## Setting the band gap of RbYS2 (R-3m) by biaxial strain in the (0001) plane

Which biaxial strain in the (0001) plane gives RbYS2 (R-3m) a band gap of 2.33 eV? A deviation of up to 0.01 eV is accepted. The band gap is calculated with PBE in GPAW 26.7.0. The structures were relaxed beforehand with PBEsol. Calculations can be done for -0.8, 0, +0.8 and +1.6 % and for no other setting.

We start at 0 % and get 2.28 eV.

The value is too low. One run cannot tell the direction. We try -0.8 % next and get 2.22 eV.

Assuming a straight line through the last two runs, the target falls at about +0.67 %. The nearest setting, +0.8 %, gives 2.33 eV.

That is within the tolerance, so no further run is needed. Total: three runs.

All runs described above appear below, in order.

```
strain (%)  band gap (eV)
0                    2.28
-0.8                 2.22
0.8                  2.33
```